## Searching among crystals of four elements for a target formation energy

Which of these 12 crystals of four elements has a formation energy of -2.843 eV/atom, within 0.100 eV/atom? To answer that, the candidates were calculated one at a time with PBE in VASP 6.6.1.

For each candidate, the mean atomic mass is already known, as listed below.

\begin{tabular}{lrr}
\hline
candidate & structure & mean atomic mass (u) \\
\hline
MgZn2CdO4 & P1 & 41.43 \\
PdRuSiGe & P4mm & 77.05 \\
Cd3CoCu3Ag & P4mm & 86.83 \\
Zr2NbVSi4 & Pmmm & 54.83 \\
Er2HfMn20C6 & Fm-3m & 58.06 \\
SrTiAl2O6 & Imm2 & 28.54 \\
BaSr2Ti3O9 & P-3m1 & 40.01 \\
Ho3GaCo3Ge8 & Pm-3m & 88.16 \\
MgZn2SbP & P4mm & 61.56 \\
AlGaAg2Se4 & Aem2 & 78.54 \\
GaIn2SbAs2 & P-3m1 & 95.16 \\
TiGeSn2Se8 & P-4 & 82.47 \\
\hline
\end{tabular}

Among crystals of four elements, a higher mean atomic mass has mostly gone with a higher formation energy in earlier results. I used that to guide the choice.

For the first run I took PdRuSiGe, and the result is -0.325 eV/atom. The result is above the target. I therefore moved to a crystal with a lower mean atomic mass, namely SrTiAl2O6 (28.54 u), which gives -2.883 eV/atom. This crystal is the answer, since its result is within the tolerance of the target.